We look for a crystal with an elastic constant C11 of 266 GPa, within 10 GPa, among 8 crystals that contain molybdenum. Each candidate is calculated separately with SevenNet-l3i5, using SevenNet.

For each candidate, the volume per atom has been computed before. The following table lists these values.

| candidate | structure | volume per atom (Å³) |
|---|---|---|
| Mo2SiC | P-6m2 | 12.728 |
| NiMo6S8 | R-3 | 17.922 |
| ZrMoN2 | P-6m2 | 11.333 |
| AlCo6Mo | P-6m2 | 11.447 |
| Co2MoSi | Heusler | 12.272 |
| Cs2MoCl6 | Fm-3m | 32.894 |
| TiMoN | P3m1 | 12.049 |
| Zr3WMo2N6 | P3m1 | 11.331 |

Among crystals that contain molybdenum, a larger volume per atom has mostly gone together with a lower elastic constant C11 in earlier results, and the search uses this as a guide.

The first calculation, for ZrMoN2, yields an elastic constant C11 of 379 GPa.

The value is above the target. The next candidate therefore has a larger volume per atom: NiMo6S8, at 17.922 Å³, gives 82 GPa.

Joining the last two results with a straight line points to a volume per atom of about 13.840 Å³. Among those still untried, Mo2SiC (12.728 Å³) is nearest, and its result is 307 GPa.

No untried candidate has a volume per atom between 12.728 Å³ and 17.922 Å³, which is the range that the results and the search rule point to. The nearest value found was 307 GPa, for Mo2SiC. For this reason the search is closed without a match.